The biaxial strain in the (0001) plane at which BaSb2O6 (P-31m) reaches a chosen minimum direct gap

At which biaxial strain in the (0001) plane does the minimum direct gap of BaSb2O6 (P-31m) reach 2.77 eV, within 0.04 eV? To answer this I ran calculations with PBE in VASP. As it stands, we can compute results at -1.2, 0, +1.2 and +2.4 % and at no other settings.

At 0 %, the first calculation gave 3.02 eV. This value is too high. As one run does not show which way to go, I tried −1.2 % next, which gave 3.25 eV. A linear estimate based on the last two runs gives about +1.3 %, so I took the nearest available setting, +1.2 %. It gave 2.77 eV. With this result the target is met within the tolerance, after three runs.